The aim is a crystal among 10 crystals that contain oxygen whose minimum direct gap is 4.9 eV, within 0.1 eV. The minimum direct gap is obtained with r2SCAN in the unnamed code for one candidate after another. For each candidate, the formation energy is known from earlier calculations:

```
candidate  structure  formation energy (eV/atom)
ZrHfO4         I-4m2                       -3.73
La2Si2O7      P2_1/m                       -3.47
LiTaO3        P4/mbm                       -2.85
BaCaTi2O6       P4mm                       -3.40
LuSbO4        I4_1/a                       -2.55
Mg4ZrHfO8       C2/m                       -3.24
ZrHfO4         P-4m2                       -3.74
Sr2ZrTiO6      Fm-3m                       -3.50
SnO2          P3_221                       -1.45
LiWSbO6         Imma                       -1.95
```

For crystals that contain oxygen, earlier results link the formation energy to the minimum direct gap: where the formation energy is higher, the minimum direct gap is mostly smaller. The choice of candidates follows this.

The search starts with LuSbO4, which gives 3.1 eV. Too low, so the search moves to a lower formation energy. ZrHfO4 (P-4m2), with -3.74 eV/atom, gives 4.9 eV. This is the crystal that was looked for, and the search ends.